Calculations with HSE06, performed in the unnamed plane-wave code, were used to establish at which strain along [001] under uniaxial stress the band gap of AgC2N3 (Cmcm) came to 4.141 eV within a tolerance of 0.010 eV. The calculations used structures that had previously been relaxed with r2SCAN. Runs were possible only at the following settings: -1, 0, +1 and +2 %.

The first run, at −1 %, gave 4.212 eV. Because the opening run sat at an extreme of the range and its result exceeded the target, the search continued from the one side left open. Setting 0 % was tried next and yielded 4.138 eV. As this was within the tolerance, the search stopped at that point.